The pressure at which the volume per atom of Ba2ZrTiO6 (Fm-3m) reaches 13.554 Å³, within 0.070 Å³, is determined from rigid-ion Morse calculations performed with LAMMPS 22 Jul 2025. Runs could be performed at 0, 5, 10, 15 and 20 GPa only.

The search is started at 15 GPa, where 12.734 Å³ is obtained. Because pressure lowers the volume per atom and the current value was too low, 5 GPa was chosen for the next run, giving 13.337 Å³. From a straight line through the two most recent results, the target is expected at about 1.4 GPa. At 0 GPa, the nearest available setting, 13.710 Å³ is obtained. No setting meets the tolerance. The neighbouring settings 0 GPa and 5 GPa give results either side of the target of 13.554 Å³, but neither lies close enough. The nearer is 0 GPa, with 13.710 Å³, and a straight line between the two results reaches 13.554 Å³ at about 2.1 GPa.